We determine the pressure at which the lattice parameter a of Ta2NbW2C5 (R-3m) reaches 3.099 Å to within 0.001 Å, using PBEsol calculations in VASP 6.6.1. The settings considered here are limited to 0, 2.5, 5, 7.5 and 10 GPa.

Starting at 0 GPa, we obtain 3.114 Å. The result to date is too high. It is established that pressure usually shortens the lattice parameters, so the search continues with 5 GPa, for which a value of 3.100 Å is obtained. As this matches 3.099 Å within the tolerance, the procedure is complete after two runs.